Among 14 films with (110) faces, I looked for one with an electron affinity of 4.2 eV, within 0.1 eV. I calculated the electron affinity with MS2 in VASP, one candidate at a time. All structures come from an earlier relaxation with r2SCAN, and I used them as they were.

Earlier calculations give the band gap for all candidates. I list them below.

| candidate | crystal structure | film | band gap (eV) |
|---|---|---|---|
| InN(110) | zinc blende | 10.6 Å | 0.448 |
| InAgSe2(110) | I-42d | 13.1 Å | 1.054 |
| CaSe(110) | rock salt | 12.5 Å | 2.286 |
| CdSe(110) | zinc blende | 4.4 Å | 2.136 |
| InSb(110) | zinc blende | 4.6 Å | 1.121 |
| Ta2O5(110) | C2/c | 9.1 Å | 3.213 |
| HfSnS4(110) | Imma | 10.4 Å | 1.429 |
| YAsO4(110) | I4_1/amd | 5.0 Å | 4.031 |
| MgO(110) | zinc blende | 6.5 Å | 3.113 |
| SnS2(110) | I-42d | 11.7 Å | 1.974 |
| Pb2SeS(110) | P4/mmm | 9.0 Å | 0.861 |
| Na2Se(110) | antifluorite | 14.5 Å | 2.462 |
| NbBiO4(110) | Cmc2_1 | 11.3 Å | 2.798 |
| HgTe(110) | zinc blende | 9.2 Å | 0.783 |

Among films with (110) faces, the earlier calculations mostly pair a larger band gap with a smaller electron affinity. I applied this rule only to films with (110) faces when choosing the next candidate. I calculated YAsO4(110) first. The result was 3.7 eV. Since the result was too low, the next candidate needed a smaller band gap. I chose Ta2O5(110), with 3.213 eV, and got 3.5 eV. Ta2O5(110) did not follow the rule of thumb: its result moved away from the target. So the band gap is only part of the picture, and the search continued. Since the result was too low, the next candidate needed a smaller band gap. I chose Na2Se(110), with 2.462 eV, and got 2.3 eV. With Na2Se(110) the value moved away from the target, which the rule of thumb did not predict. The band gap is not the whole story, and I continued. To bring the value up, I turned to a crystal with a smaller band gap. That was HgTe(110), at 0.783 eV, which gave 4.2 eV. That matches the target of 4.2 eV within the tolerance, which makes this crystal the one sought. The search took four runs.